Among 11 point defects in crystals that contain arsenic, which one reaches a change in volume per atom of -1.538 %, within 0.100 %? We calculate the change in volume per atom with PBEsol in VASP 6.6.1, candidate by candidate.

The following table lists the distance to the site's neighbours of the candidates. All values come from earlier calculations.

```
candidate     crystal structure                      defect  mean distance to neighbours (Å)
Al3In2Sb2As3                R3m  Si-doped, cell of 30 atoms                             2.51
Cu3AsSe4                  I-42m  Ge-doped, cell of 32 atoms                             2.42
GaAs                   wurtzite                    12.5% Fe                             2.34
Ga3In3Sb2As4               P3m1  Se-doped, cell of 36 atoms                             2.59
Mg2AsH                   P4/mmm   C-doped, cell of 32 atoms                             2.51
In3SbAs2                     Cm  Si-doped, cell of 24 atoms                             2.49
Al5InSb3As3                P3m1  Pb-doped, cell of 48 atoms                             2.76
GaAlAs2                   P-4m2  Sn-doped, cell of 32 atoms                             2.65
In6As3P2N                  P3m1                    16.7% Ge                             2.65
In5As4P                     R3m                      25% Ge                             2.66
Nb4AsP3                      C2                     8.33% O                             2.46
```

The trend holds within point defects in crystals that contain arsenic. Earlier results link a larger distance to the site's neighbours to a larger change in volume per atom in most cases. So the distance to the site's neighbours guides the choice.

1. Starting with Ge-doped Cu3AsSe4, we obtain -0.502 %.
2. Above the target, so we move to a smaller distance to the site's neighbours. GaAs with 12.5% Fe (2.34 Å) yields -1.567 %.

The target was -1.538 %. This crystal meets it, so the search stops here.